We want to find the pressure at which Hf3GeO8 (Pmm2) has a lattice parameter b of 6.9767 Å, to within 0.0060 Å, using PBEsol in VASP. The calculations can only be carried out at 0, 3, 6 and 12 GPa, so the answer has to come from among these settings.

A first run at 0 GPa comes out at 7.0274 Å.
Our current value is too high. Physics points the way here: pressure usually shortens the lattice parameters. Following that, we moved to 6 GPa and obtained 6.9614 Å.
The target falls between the values at 0 GPa and 6 GPa. A run at 3 GPa, in between, yields 6.9939 Å.
No available setting gives a result within the tolerance. The target, 6.9767 Å, falls between what 3 GPa and 6 GPa produce, and these two are neighbours in the range. Of them, 6 GPa comes closest at 6.9614 Å. Interpolating linearly between the two results puts the target at roughly 4.6 GPa.

Taken together, the calculations above make up the following sequence of runs.

| pressure (GPa) | b (Å) |
|---|---|
| 0 | 7.0274 |
| 6 | 6.9614 |
| 3 | 6.9939 |